This part of the data set records a search for the biaxial strain in the (100) plane that brings the volume per atom of SnS (Pnma) to 26.3 Å³, to within 0.1 Å³, using calculations with rVV10 in the unnamed code. Because runs are possible only at -2.4, -1.2, 0, +1.2 and +2.4 %, any setting outside this list lies beyond what the data set can address.

The search begins at 0 %, where the result is 25.9 Å³. The result up to here was too low. Given that stretching a crystal usually gives it more volume, the appropriate next setting was +1.2 %, and it gave 26.3 Å³. This meets the target of 26.3 Å³ within the tolerance, and the search stopped after two runs in total.